The task is to find, among 10 crystals that contain bismuth, a crystal with a Young's modulus of 30.53 GPa within 6.00 GPa. We use MACE-MPA-0 in MACE and treat the candidates one by one. The table below lists the mean nearest-neighbour distance for every candidate, taken from earlier calculations.

| candidate | structure | mean nearest-neighbour distance (Å) |
|---|---|---|
| La2InBiO6 | P-6m2 | 2.2669 |
| Ga3InBi4 | Cm | 2.7871 |
| CdBi2O6 | P4_2/mnm | 2.1717 |
| AgAuBi8 | C222 | 3.0206 |
| GaAu2BiO4 | P-3m1 | 2.1039 |
| Li2NbBiO6 | R-3 | 2.0189 |
| K2La2BiSb | Pmm2 | 3.3628 |
| Ba2RuBiO6 | Fm-3m | 2.2331 |
| RhBiSO2 | P4mm | 2.1753 |
| Na4Ta2NbBiO12 | I4/mmm | 2.1484 |

The choice of the next candidate follows a trend seen in earlier results for crystals that contain bismuth: a larger mean nearest-neighbour distance mostly comes with a lower Young's modulus. The first candidate is CdBi2O6, and its Young's modulus comes out as 117.40 GPa. The value lies above the target. We therefore choose AgAuBi8, with a larger mean nearest-neighbour distance of 3.0206 Å, and obtain 16.57 GPa. From a linear estimate through the last two points, the target requires a mean nearest-neighbour distance near 2.9031 Å. The nearest remaining candidate is Ga3InBi4, at 2.7871 Å, which gives 38.08 GPa. This search does not reach its target of 30.53 GPa. After three runs, the results and the guiding rule confine the mean nearest-neighbour distance of the wanted crystal to values between 2.7871 Å and 3.0206 Å, a range that no untried candidate occupies. The value nearest to it is 38.08 GPa, obtained for Ga3InBi4.